**A wanted in-plane stress for Si3GeO8 (C2), reached by changing the biaxial strain in the (001) plane**

Search over biaxial strain in the (001) plane for Si3GeO8 (C2). Target in-plane stress: 0.76 GPa within 0.09 GPa. Each run is a SevenNet-l3i5 calculation in SevenNet 0.13.0. Calculations can be done for -2, -1, +1 and +2 % and for no other settings.

Run 1, at +2 %: 1.01 GPa. Current value: too high. Since more stretching needs more tensile stress, the search moves toward +1 %. The run at +1 % gives 0.55 GPa. The target 0.76 GPa lies between the results for +1 % and +2 %. These two are neighbours among the available settings. Both results are outside the tolerance. The closest is +1 %, at 0.55 GPa. Linear interpolation puts the target at about +1.5 %.